For a set of 10 crystals that contain titanium, a candidate with a density of states at the Fermi level of 0.738 states/eV per atom, within 0.030 states/eV per atom, was sought. The calculations were performed with FLEUR and PBEsol, one candidate at a time. The atomic positions and cell parameters had been optimized with PBE before these calculations were performed.

The table below summarizes the mean atomic mass of the candidates, which was known prior to the search.

```
candidate   structure  mean atomic mass (u)
TiAl2          I4/mmm                    34
TiGe2            Immm                    64
TiSi2        fluorite                    35
ZrTiH4           C2/m                    24
TiMo             R-3m                    72
TiMo             Cmmm                    72
Zr3TiAl3Ga         Pm                    59
TiMo        CsCl type                    72
TiNbMo2       Heusler                    83
TiVSi2           Cmmm                    39
```

Candidates were selected with the help of earlier results for crystals that contain titanium, which show that a higher mean atomic mass mostly coincides with a higher density of states at the Fermi level.

Initially, TiMo (Cmmm) was calculated, and its density of states at the Fermi level was found to be 1.200 states/eV per atom.

The result lay above the target. Accordingly, a candidate with a lower mean atomic mass was selected, namely Zr3TiAl3Ga (59 u), which gave 0.758 states/eV per atom.

With this value, the crystal sought was found, and no further candidates were examined.